# Finding the pressure that gives Ge4Te3Se (C2/m) a target mean nearest-neighbour distance

We look for the pressure that brings the mean nearest-neighbour distance of Ge4Te3Se (C2/m) to 2.8244 Å, with a tolerance of 0.0050 Å. Each run uses LDA in CP2K. You can run the calculation only at 0, 2, 4 and 8 GPa.

Run one uses 0 GPa and returns 2.8560 Å. So far the result is too high. We know that pressure usually brings the atoms closer together. This tells us which side to search, and the next run uses 2 GPa, which gives 2.8261 Å. This lies within the tolerance, so the search stops.